# Search among crystals that contain mercury for a given volume per atom

Search among 11 crystals that contain mercury for a volume per atom of 27.6 Å³, tolerance 0.3 Å³. Each candidate run separately with r2SCAN+D4 in VASP. Mean atomic mass for all candidates, known beforehand:

```
candidate      structure  mean atomic mass (u)
Hg3Bi2S2Cl8         C2/m                    91
HgTe         zinc blende                   164
HgSe              P3_121                   140
MgHgSe2             P3m1                    96
HgSCl             P2_1/m                    89
MgHgS2             P-4m2                    72
Cd2HgSe3            P3m1                   110
HgTe              P3_121                   164
CdHg3Te3S           Pmm2                   141
MgHgO2              P3m1                    64
HgSe         zinc blende                   140
```

We pick using a trend seen before in crystals that contain mercury. Those with a higher mean atomic mass mostly have a larger volume per atom. The trend is not assumed beyond crystals that contain mercury. Began with CdHg3Te3S, which gives 32.5 Å³. Over target, so lower mean atomic mass next. Candidate Cd2HgSe3, mean atomic mass 110 u. Result: 28.9 Å³. From the last two results, a straight line points to a mean atomic mass of about 99 u. Ran MgHgSe2 (96 u): 27.6 Å³. That matches the target of 27.6 Å³. This is the crystal we looked for.